Calculations with BLYP in VASP are made for one candidate after another, to find which of 12 crystals that contain zirconium has a density of 4.921 g/cm³ within 0.100 g/cm³.

The table below gives the known mean atomic mass of every candidate.

| candidate | structure | mean atomic mass (u) |
|---|---|---|
| Zr3Si3N8 | R-3m | 33.6 |
| SrCaZr2O6 | P4/mmm | 40.6 |
| ZrCuN2 | P3m1 | 45.7 |
| Zr2TiSi2 | P4/mbm | 57.3 |
| ZrNbIr2 | Amm2 | 142.1 |
| Zr2HfO6 | I4/mmm | 50.8 |
| ZrSi2O6 | C222 | 27.0 |
| Zr3VC4 | Cmmm | 46.6 |
| Zr2CN | R3m | 52.1 |
| Zr3Hf3N8 | R-3m | 65.8 |
| ZrC | rock salt | 51.6 |
| ZrNb3C4 | Cmmm | 52.2 |

Within crystals that contain zirconium, earlier data show that crystals with a higher mean atomic mass mostly also have a higher density. This is used to direct the search. First, ZrSi2O6 is calculated, giving 2.529 g/cm³. The value lies below the target. The next candidate has a higher mean atomic mass: Zr2TiSi2, at 57.3 u, which gives 5.162 g/cm³. A linear estimate places the target at a mean atomic mass of about 54.5 u. Among the remaining candidates, ZrNb3C4 is nearest with 52.2 u, and its result is 7.174 g/cm³. The result for ZrNb3C4 does not follow the rule of thumb and lies further from the target. Factors other than the mean atomic mass must matter, so the search is continued. Since the result is too high, Zr3Si3N8 is chosen next for its lower mean atomic mass of 33.6 u. The result is 4.875 g/cm³. This crystal fulfils the requirement. No further candidates are examined.